# Screening crystals that contain selenium for a chosen effective electron mass

Out of 11 crystals that contain selenium, which has an effective electron mass of 1.17 mₑ, within 0.02 mₑ? I computed candidates one after another with PBE+D3(BJ) in VASP 6.6.1. Each candidate's minimum direct gap, from earlier calculations:

```
candidate          minimum direct gap (eV)
Al2SeS (P2_1/m)                      1.685
ZrHf3Se2S6 (Pm)                      0.663
HfPtSe2S2 (Pm)                       0.723
HfSeS (P2/m)                         0.648
W3MoSe2S6 (P3m1)                     1.131
W3MoTe4Se4 (Pmm2)                    0.853
Sn3Se4S2 (P3m1)                      0.881
W2Te3Se (P-3m1)                      0.656
W3MoSe8 (P-6m2)                      1.285
Ga3Te2Se (C2/m)                      0.767
Mo4TeSeS6 (Pm)                       1.116
```

The choice uses a trend from earlier results for crystals that contain selenium: where the minimum direct gap is larger, the effective electron mass is mostly larger too. Starting with ZrHf3Se2S6: 0.47 mₑ. Fell short. Next, Al2SeS, whose minimum direct gap is larger at 1.685 eV, gives 1.17 mₑ. It matches 1.17 mₑ, which ends the search after two runs.